At which biaxial strain in the (100) plane does the band gap of V2O5 (Pmmn) reach 1.800 eV, within 0.005 eV? Calculations with PBEsol in Quantum ESPRESSO 7.5 answer this question. Runs are restricted to -0.5, 0, +0.5 and +1 %, and no intermediate settings can be computed.

The first run, at 0 %, gives 1.769 eV. With the value below the target and only one run so far, a second run at +1 % is needed. It yields 1.831 eV. The last two runs, joined by a straight line, point to about +0.50 %. Taking the nearest setting, +0.5 %, gives 1.799 eV. That is close enough to 1.800 eV, so the search stops after three runs.

The table below gives every run in the order of execution.

| strain (%) | band gap (eV) |
|---|---|
| 0 | 1.769 |
| 1 | 1.831 |
| 0.5 | 1.799 |